At which pressure does the lattice parameter a of Si7Ge8Sn (P-4m2) come to 3.92 Å, to within 0.01 Å? Calculations with PBE in GPAW 26.7.0 are used to find out. Settings other than 0, 2, 4 and 6 GPa cannot be run.

A first calculation at 0 GPa yields 4.02 Å.

The current result is too high. Since pressure usually shortens the lattice parameters, the next run uses 4 GPa, on the side this indicates. It gives 3.95 Å.

A straight line through the last two points meets the target at about 5.7 GPa, so the next run is at 6 GPa, the nearest available setting. It gives 3.92 Å.

The result is within the tolerance, so no further runs are needed. Total: three runs.